We want the biaxial strain in the (001) plane at which the in-plane stress of FePt (P4/mmm) comes to 1.508 GPa, give or take 0.300 GPa. Calculations with MEAM in LAMMPS 22 Jul 2025 should tell us. For this study, runs are limited to -1.6, -0.8, +0.8 and +1.6 %, with nothing in between.

Starting point: −1.6 %, which gives −3.948 GPa.

So far the result is too low. We know that more stretching needs more tensile stress, so that points to +0.8 % as the next setting. It gives 1.481 GPa. That result is within the tolerance, which wraps up the search after two runs.